The strain along [0001] under uniaxial stress at which TaNbC2 (R-3m) reaches a target density

Which strain along [0001] under uniaxial stress yields a density of 11.18 g/cm³ (within 0.01 g/cm³) for TaNbC2 (R-3m)? We answer with PBEsol calculations in the unnamed code. The set of possible settings consists of 0, +0.75, +1.5 and +2.25 % and nothing in between.

We begin with 0 %. The result is 11.26 g/cm³.

The current result is too high. We use the fact that stretching a crystal usually lowers its density and choose +1.5 % as the next setting. This run gives 11.18 g/cm³. That is close enough to the target 11.18 g/cm³, and the search ends. It takes two runs in total.